This search looks among 11 crystals of space group Imm2 for one whose maximum atomic spin moment is 4.38 μB within 0.10 μB, calculating candidates one by one with LDA in SIESTA.

Values of the volume per atom from earlier calculations are available for all candidates and appear in the table that follows.

```
candidate,volume per atom (Å³)
FeNiPd,11.86
NbFeIr2O8,10.09
VMoSn2O8,11.27
MnZn2O3,11.60
MnZnCdTe3,30.21
Hf2TiVO8,10.92
MnZnCdSe3,24.61
MnZnCdS3,21.10
HfIn2Cu2SnO8,12.42
Nb2VSnO8,11.34
Zn2CoO3,11.20
```

Since earlier results for crystals of space group Imm2 show a larger volume per atom mostly accompanying a larger maximum atomic spin moment, the search among them relied on this tendency.

The first calculation, for Nb2VSnO8, yields 1.68 μB.

This is too low, so a crystal with a larger volume per atom comes next: MnZnCdS3, whose volume per atom is 21.10 Å³. It gives 4.44 μB.

Its value matches the target of 4.38 μB within the tolerance, so this crystal is the one the search was looking for.